We wish to know the biaxial strain in its plane at which the electron affinity of Sb4Te3Se3 (single layer) comes to 4.986 eV, give or take 0.040 eV. Calculations with PBE, carried out in GPAW, will settle the question. We are restricted to the settings -3, -1.5, 0, +1.5 and +3 %, since runs are possible at these and at no others.

We begin at 0 % and obtain 4.820 eV. We are below the target, but with only one point we cannot say which way to move. A run at +1.5 % gives 5.003 eV. The target is reached at +1.5 %, where the value is 5.003 eV, after two runs.